Calculations with revPBE+D3 in SIESTA 5.4.2 are used to find the biaxial strain in the (001) plane at which the mean nearest-neighbour distance of BiI (C2/m) equals 3.130 Å to within 0.001 Å. The search is confined to 0, +1.5, +3 and +4.5 %, since runs are possible at these settings only.

At 0 %, the first calculation yields 3.120 Å.

The result so far is too low, and stretching a crystal usually moves its atoms apart. On that basis the search continues with +3 %, which returns 3.137 Å.

A straight line through the last two runs reaches the target at about +1.8 %. The nearest available setting, +1.5 %, gives 3.130 Å.

This is within tolerance of the target, and the search ends.